Adjusting pressure to bring BaTaTe3 (P6_3/mmc) to a target density

I search for the pressure that gives BaTaTe3 (P6_3/mmc) a density of 8.265 g/cm³ (tolerance 0.030 g/cm³), calculating with PET-OMAD-S in UPET 0.3.1. I can only run the calculations at 0, 1.5, 3 and 4.5 GPa.

At 0 GPa the first run gives 7.598 g/cm³. Pressure raises the density. With the current value too low, that points me to 3 GPa, and the run there gives 8.056 g/cm³. A straight line through the last two runs reaches the target at about 4.4 GPa. The nearest available setting is 4.5 GPa, which gives 8.247 g/cm³. That is inside the tolerance, and I need no further runs.